# Adjusting biaxial strain in the (0001) plane to reach a target volume per atom in LuYO3 (P3m1)

The aim is to find the biaxial strain in the (0001) plane that brings the volume per atom of LuYO3 (P3m1) to 13.37 Å³, to within 0.02 Å³. Each run is a calculation with PBE in VASP 6.6.1. Calculations are available only at 0, +1.2, +2.4 and +3.6 %.

Starting at 0 %, the result is 13.22 Å³. The value found up to this point is too low. Stretching a crystal usually gives it more volume, so the search moves to +1.2 %, where the result is 13.37 Å³. That is close enough to the target of 13.37 Å³, and the search stops here.